At which thickness of a film with (100) faces does the mean nearest-neighbour distance of Ag3PS4 (Pmn2_1) come to 2.2351 Å, within 0.0020 Å? We answer this with MACE-MPA-0 calculations in MACE 0.3.16. We can only run the calculation at 3.8, 7.5, 11.3 and 15.1 Å.

Our first run is at 3.8 Å and gives 2.1926 Å. A first run at the outermost setting gave a value that was too low. The only way to go from there is toward the other end, so we tried 7.5 Å next and got 2.2292 Å. The last step helped but did not go far enough, so we move on to 11.3 Å. The result there is 2.2340 Å. That falls within the tolerance, which finishes the search after three runs.